Target: a volume per atom of 14.2 Å³, within 0.5 Å³. Candidates: 11 crystals that contain phosphorus. Each is calculated in turn with PBEsol in VASP 6.6.1.

The following table gives each candidate with its mean atomic mass, known beforehand.

```
candidate           mean atomic mass (u)
AlB2Sb2P (P3m1)                     53.8
In2AuP3 (P3m1)                      86.6
Ga3PN2 (Cmc2_1)                     44.7
Al5SbP2N2 (R3m)                     34.7
Nb4AsP3 (Fdd2)                      67.4
SrIn2P2 (P6_3/mmc)                  75.8
AlGa3P4 (I-42m)                     45.0
FeP4 (C2/c)                         35.9
Zn3BiAs2P (P-6m2)                   83.7
RuP4 (P-1)                          45.0
AlIn3As2P2 (Fmm2)                   72.9
```

Earlier results for crystals that contain phosphorus show a trend. Those with a higher mean atomic mass mostly have a larger volume per atom. This guides the choice of candidates. First, AlB2Sb2P is tried. Its volume per atom is 18.0 Å³. Too high. The next pick is FeP4, whose mean atomic mass is lower, at 35.9 u. It gives 14.2 Å³. Its value meets the target of 14.2 Å³ within the tolerance. The search stops with this crystal.